The aim of this search is the biaxial strain in the (0001) plane that brings the strain normal to the plane of GaBP2 (P3m1) to -0.256 % within 0.060 %. All runs use PBEsol in Quantum ESPRESSO. I have set up calculations at -2, -1, +1 and +2 % only. Settings between these values are not possible.

At -2 % I get 0.609 %. The value so far was too high. Since a crystal that is stretched in a plane usually gets thinner across it, I moved to +1 %, on the side this points to, and obtained -0.265 %. Since this is within the tolerance, no further runs were needed.